## Search among crystals that contain iridium for a target maximum zone-centre phonon frequency without LO shift

Among 16 crystals that contain iridium, a crystal is sought whose maximum zone-centre phonon frequency without LO shift is 245 cm⁻¹, within 20 cm⁻¹. Each candidate is calculated in turn with MACE-MPA-0, using MACE 0.3.16.

For each candidate, previous calculations provide the mean nearest-neighbour distance, as shown below.

```
candidate        structure  mean nearest-neighbour distance (Å)
Co2IrSi6              Immm                                 2.34
Co5NiIr2              C2/m                                 2.56
MnFe7Ni5Ir            P4mm                                 2.52
MnCoIrSi             F-43m                                 2.53
Ir4Si3Ge                Pm                                 2.44
Ti3Ir3Si2Ge          P-62m                                 2.51
TaPtIrW               Pmm2                                 2.77
La2AgIrSb2             R3m                                 2.80
Cu3Ir             P6_3/mmc                                 2.60
NaLiIr2O4             P2/m                                 2.16
ThIr5               P6/mmm                                 2.74
IrRu3O8               C2/m                                 1.98
Pd3Ir3Si2Ge            P-6                                 2.47
Ni2Ir5Si2Ge2          P3m1                                 2.49
PtIrO4                Cmmm                                 1.99
Ir2Sb         antifluorite                                 2.61
```

Within crystals that contain iridium, earlier data show that crystals with a larger mean nearest-neighbour distance mostly have a lower maximum zone-centre phonon frequency without LO shift. This is used to direct the search. The first candidate is Ti3Ir3Si2Ge, whose maximum zone-centre phonon frequency without LO shift comes out as 374 cm⁻¹. The result exceeds the target, so the search turns to a larger mean nearest-neighbour distance. With ThIr5, whose mean nearest-neighbour distance is 2.74 Å, the value is 184 cm⁻¹. The last two results, joined by a straight line, point to a mean nearest-neighbour distance near 2.67 Å. The closest remaining candidate, Ir2Sb (2.61 Å), gives 202 cm⁻¹. The value lies below the target. The next candidate has a smaller mean nearest-neighbour distance: MnCoIrSi, at 2.53 Å, which gives 291 cm⁻¹. A linear estimate places the target at a mean nearest-neighbour distance of about 2.57 Å. Among the remaining candidates, Co5NiIr2 is nearest with 2.56 Å, and its result is 236 cm⁻¹. This crystal fulfils the requirement. No further candidates are examined.